Progress on adjusting biaxial strain in the (10-10) plane to bring the in-plane stress of WS2 (R3m) to a target value

At which biaxial strain in the (10-10) plane does WS2 (R3m) reach an in-plane stress of -1.7 GPa, within 0.3 GPa? We settle this with rev-vdW-DF2 calculations done in VASP. We can run the calculation at -2, -1, +1 and +2 %, but not at settings between these values.

The first run, at -2 %, gives -3.4 GPa. Our current value was too low. Physics helps here: more stretching needs more tensile stress. That fixes the side of the next setting, +1 %, and the run there gave 1.4 GPa.

Drawing a straight line through the last two results puts the target at roughly -0.9 %. The next run was therefore at -1 %, the nearest available setting, and gives -1.6 GPa. That result falls inside the tolerance, and the search ends after three runs.